For SiC (zinc blende), the ionisation energy is to be brought to 5.057 eV, within 0.004 eV, by varying the thickness of a hydrogen-capped film with (110) faces. Calculations with PBEsol in GPAW 26.7.0 supply the values. The crystal structures were relaxed beforehand with PBE. No setting other than 6.2, 7.8, 9.3 and 10.9 Å is available for a run.

The search begins at 9.3 Å, which gives 5.072 eV. The value is above the target, but the direction of change is not yet known. At 10.9 Å, a second run gives 5.056 eV. This meets the tolerance. The search is complete.